Our search covers 14 crystals that contain calcium. The target is a mean nearest-neighbour distance of 1.964 Å with a tolerance of 0.040 Å. Each step is one calculation with MACE-MPA-0+D3(BJ) in MACE 0.3.16.

We start from what is known. The following table lists the mean atomic mass of each candidate.

```
candidate    structure  mean atomic mass (u)
CaCl2             R-3m                 36.99
Ba5CaSb2N2      I4/mmm                 99.83
BaCaHf2O6        I-42m                 63.04
SrCaZr2O6       P4/mmm                 40.61
Ca2SiO4         I4/mmm                 24.61
SrCaTi2O6        I-42m                 31.94
CaSnBi2O6          R-3                 67.27
Ca4TeSe3            Cm                 65.60
Ba2Ca2BiPS        I4mm                 89.55
Ca3MnO4           C2/m                 29.90
Ba2Ca2BiAsS       I4mm                 95.83
CaAl2Ga2O7         P-1                 28.79
Ca2SiO4         P2_1/c                 24.61
Ca4Bi2O         I4/mmm                 84.90
```

Earlier results for crystals that contain calcium show that those with a higher mean atomic mass mostly have a larger mean nearest-neighbour distance. We use this to guide the choice.

Our first calculation is for CaCl2. The mean nearest-neighbour distance is 2.747 Å. The value is above the target. We therefore choose Ca2SiO4 (I4/mmm), which has a lower mean atomic mass of 24.61 u, and obtain 1.941 Å. Ca2SiO4 (I4/mmm) meets the target with 1.941 Å. The search ends after two runs.